Target volume per atom for GeSn2Se6 (C2/m): search over the biaxial strain in the (001) plane

This section finds the biaxial strain in the (001) plane that gives GeSn2Se6 (C2/m) a volume per atom of 24.016 Å³. The tolerance is 0.020 Å³. CHGNet 0.3.0+D3(BJ) calculations in the chgnet package are used. Runs are possible only at -2.4, -1.2, 0, +1.2 and +2.4 %.

First run: 0 %, giving 23.708 Å³.

The current result is too low. It is known that stretching a crystal usually gives it more volume. This points to +2.4 %, which gives 24.014 Å³. This lies within the tolerance. The search stops here, after two runs.